## Selecting from crystals that contain zinc by maximum zone-centre phonon frequency without LO shift

The target is a maximum zone-centre phonon frequency without LO shift of 451.90 cm⁻¹, with a tolerance of 30.00 cm⁻¹. We compute candidates from 13 crystals that contain zinc one after the other, using MACE-MPA-0 in MACE 0.3.16. The table below lists the volume per atom of each candidate from earlier calculations.

```
candidate   structure  volume per atom (Å³)
ZnBe3Se2S2       P3m1                17.636
Li3Zn           Fm-3m                16.670
VZnAs              C2                14.638
ZnNiRu2        P4/mmm                13.062
ZnAl5O8         F-43m                 9.508
Zn12WMo          R-3m                16.237
ZnAl2O4        I4/mmm                11.050
Mg2Zn3O5           Cm                12.326
ZnAgP2HO7         P-1                12.046
ZnCdSi4O10       Amm2                10.418
Lu4MgZnPd2       R-3m                21.748
Zn2AgBO4        I-42m                10.878
MgZn4Cd3O8         Pm                13.994
```

Among crystals that contain zinc, a larger volume per atom has mostly gone together with a lower maximum zone-centre phonon frequency without LO shift in earlier results, and the search makes use of this.

The first candidate is ZnAl2O4, and its maximum zone-centre phonon frequency without LO shift comes out as 886.91 cm⁻¹.

Too high. Next comes ZnNiRu2, with a larger volume per atom of 13.062 Å³. We obtain 206.56 cm⁻¹.

A linear estimate from the last two results places the target near a volume per atom of 12.336 Å³. We take Mg2Zn3O5, the closest remaining candidate at 12.326 Å³, and obtain 538.77 cm⁻¹.

We end the search after three runs with no crystal found. Applied to the values obtained, the rule that guides the search requires a volume per atom between 12.326 Å³ and 13.062 Å³. All untried candidates lie outside this window. The closest value is Mg2Zn3O5's, 538.77 cm⁻¹.